We search among 14 crystals of space group R3 that contain oxygen for one with a band gap of 3.112 eV. A difference of 0.200 eV is allowed. Each candidate is calculated in turn with PBEsol in VASP.

The table shows the formation energy for each candidate. These values come from earlier calculations.

| candidate | formation energy (eV/atom) |
|---|---|
| LaLuScAlO6 | -3.34 |
| Li2IrMoO6 | -1.71 |
| GaAgSn2O6 | -1.44 |
| TiFeRuBiO6 | -1.60 |
| In2GeSnO6 | -1.53 |
| Fe3SO6 | -1.02 |
| BaFe2SnO6 | -1.73 |
| BaCaScNbO6 | -3.23 |
| CaZn5O6 | -1.72 |
| Ti3VO6 | -2.89 |
| ZrTiCd2O6 | -2.39 |
| Ti2AlBiO6 | -2.48 |
| Lu2MgHfO6 | -3.44 |
| ScGaBi2O6 | -2.04 |

Among crystals of space group R3 that contain oxygen, a higher formation energy mostly goes with a smaller band gap. Earlier results show this. It guides our choice. The search begins with BaFe2SnO6, which gives 0.420 eV. Too low. We need a lower formation energy, so we take Ti3VO6 (-2.89 eV/atom). It gives 0.000 eV. The result for Ti3VO6 moved away from the target, against the rule of thumb. So the formation energy is not all that counts. We continue the search. Since the result is below the target, a crystal with a lower formation energy is chosen next. This is Lu2MgHfO6, whose formation energy is -3.44 eV/atom, and it gives 4.500 eV. A linear estimate through the two most recent results gives a formation energy of about -3.27 eV/atom. Of the candidates still available, BaCaScNbO6 lies nearest at -3.23 eV/atom, and its result is 3.250 eV. It is within the tolerance, so the search ends with this crystal.